### A screen of crystals that contain silicon by density of states near the Fermi level

Among 9 crystals that contain silicon, the question is which has a density of states near the Fermi level of 0.13 states/eV per atom, within 0.01 states/eV per atom. To answer it, candidates are calculated in turn with LDA in Quantum ESPRESSO. The crystal structures were relaxed beforehand with rev-vdW-DF2, a different method from the one used for the values here. For all candidates the mean atomic mass is known beforehand. The table below gives it.

```
candidate	mean atomic mass (u)
Si3Ge2C5 (R3m)	28.96
Si5GeC4 (R3m)	26.11
HfSi4Ge2C3 (R3m)	47.21
Si4GeC3 (R3m)	27.63
SiGe (R-3m)	50.36
SnGeSiC (R3m)	57.86
Si3C2 (Imm2)	21.66
CdSiSbCl (P3m1)	74.43
SiSnPbC (P3m1)	91.50
```

Earlier data on crystals that contain silicon show a tendency that helps here. Those with a higher mean atomic mass mostly also have a higher density of states near the Fermi level, and the next candidate is chosen accordingly.

The first candidate is CdSiSbCl, with a density of states near the Fermi level of 0.52 states/eV per atom.

That is too high, so the next candidate has a lower mean atomic mass: Si3C2, with 21.66 u. It gives 0.14 states/eV per atom.

The search ends with Si3C2, whose value of 0.14 states/eV per atom meets the target of 0.13 states/eV per atom. It took two runs.